Question: at which biaxial strain in the (010) plane does the mean nearest-neighbour distance of LaAsP2 (C2/m) reach 2.4711 Å, within 0.0020 Å? Calculations with PBEsol in VASP answer it. Runs are possible only at -3, -1.5, 0, +1.5 and +3 %.

A run at 0 % opens the search with 2.4915 Å.

The value so far is too high. Since stretching a crystal usually moves its atoms apart, the next run uses −1.5 %. It gives 2.4809 Å.

A straight line through the last two runs reaches the target near −2.9 %. The nearest available setting is −3 %, which gives 2.4719 Å.

This meets the target of 2.4711 Å within the tolerance, and the search stops.